Selecting by effective hole mass from a set of crystals that contain phosphorus

Which of 10 crystals that contain phosphorus has an effective hole mass of 0.181 mₑ, within 0.010 mₑ? The effective hole mass is calculated with PBE in PySCF, one candidate at a time. These calculations start from structures that had already been relaxed with PBEsol.

Before the search, we gather the band gap of each candidate from earlier calculations into a table.

| candidate | structure | band gap (eV) |
|---|---|---|
| AlIn3B2Sb3P3 | P31m | 0.64 |
| Ga2AsP | P3m1 | 0.87 |
| Al5AsP4 | I-4 | 1.60 |
| Al6As5P | P3m1 | 1.52 |
| Al3AsP2 | Imm2 | 1.53 |
| Al2AsP | P3m1 | 1.78 |
| Ca3PH3 | Pm-3m | 2.21 |
| Ca3PF3 | Pm-3m | 2.27 |
| Al6SbAs2P3 | C2 | 1.01 |
| Al4As3P | P-43m | 1.50 |

For crystals that contain phosphorus, earlier results suggest that the effective hole mass tends to be larger when the band gap is larger. We let this guide the search.

A calculation for Ca3PH3 comes first and yields 1.735 mₑ. The result is above the target. The next candidate should have a smaller band gap, so we take AlIn3B2Sb3P3 (0.64 eV) and obtain 0.181 mₑ. This crystal meets the requirement, and we stop here after two runs.